For Al3Ga2InAs6 (Cm), we search for the biaxial strain in the (001) plane that brings the density to 4.679 g/cm³, accepting any result within 0.005 g/cm³. All runs use PET-OMat-S+D3(BJ) in UPET. Runs are available at -1.5, -1, -0.5 and 0 % and at no other settings.

A first calculation at -1 % returns 4.644 g/cm³.

The value obtained so far is too low. Since stretching a crystal usually lowers its density, the next run uses -1.5 %, which gives 4.679 g/cm³. With this result inside the tolerance, we stop after two runs.